The aim was to find which of 8 crystals of the NiAs type had a maximum zone-centre phonon frequency without LO shift of 139.7 cm⁻¹, within 8.0 cm⁻¹. The maximum zone-centre phonon frequency without LO shift was calculated for one candidate at a time with LDA in the unnamed plane-wave code.

The table below lists the volume per atom of each candidate, taken from earlier calculations.

```
candidate	volume per atom (Å³)
AlN	8.24
NbS	14.88
NbTe	20.53
TiS	13.93
SiGe	17.24
NbSe	16.96
GeSn	22.98
PdGe	16.16
```

For crystals of the NiAs type, a larger volume per atom had mostly gone with a lower maximum zone-centre phonon frequency without LO shift in earlier results, and this was used to decide which candidate to try.

1. The calculation for TiS, taken first, gave 373.3 cm⁻¹.
2. Too high, so the search moved to a larger volume per atom, choosing NbTe at 20.53 Å³. It gave 215.7 cm⁻¹.
3. Being too high, the result pointed to a larger volume per atom. GeSn (22.98 Å³) was calculated next and gave 138.4 cm⁻¹.

This one fell within the tolerance and was taken as the result of the search for 139.7 cm⁻¹.